Among 12 films that contain gallium, we want one with a surface energy of 0.851 J/m², accepting a deviation of up to 0.080 J/m². The candidates are run one by one with PBE in VASP. The table below lists the mean nearest-neighbour distance of each candidate, taken from earlier calculations.

```
candidate         crystal structure    film  mean nearest-neighbour distance (Å)
GaAuTeS(11-20)                  R3m   4.3 Å                                 2.39
Ga3SbP2(010)                   Imm2   6.1 Å                                 2.43
NbGaO4(100)                    Cmmm   9.8 Å                                 1.91
Ga4As3P(010)                     Cm   4.0 Å                                 2.38
GaInAs2(11-20)                 P3m1   4.2 Å                                 2.48
AlGaO3(001)                    C2/m  16.8 Å                                 1.85
AlGaIn2N4(11-20)               P3m1   6.7 Å                                 1.94
GaAlSb2(11-20)                  R3m   8.8 Å                                 2.68
AlGaInP3(010)                    Cm   6.0 Å                                 2.39
GaAlN2(11-20)                  R-3m   8.9 Å                                 1.97
GaAl3N4(11-20)                 R-3m   4.4 Å                                 2.00
ScAlGaN3(010)                  Imm2   8.8 Å                                 2.09
```

We let earlier results guide the search. For films that contain gallium, those with a larger mean nearest-neighbour distance have mostly shown a lower surface energy.

We started with AlGaIn2N4(11-20), which gives 1.224 J/m². Since the value is too high, we picked ScAlGaN3(010), which has a larger mean nearest-neighbour distance of 2.09 Å. The result is 0.906 J/m². This is within the tolerance, so this crystal is the one sought.